For YHSe (P-6m2), we ask which strain along [11-20] under uniaxial stress gives a density of 5.94 g/cm³, with a tolerance of 0.01 g/cm³, and answer it with LDA runs in CP2K. Runs can be performed at -2.4, -1.2, 0, +1.2 and +2.4 %, but not at any intermediate setting.

At 0 %, the first result is 6.02 g/cm³. Given that stretching a crystal usually lowers its density, we step from a result that is too high to +2.4 %. There we find 5.93 g/cm³. That result meets the target of 5.94 g/cm³ within the tolerance, and we stop after two runs.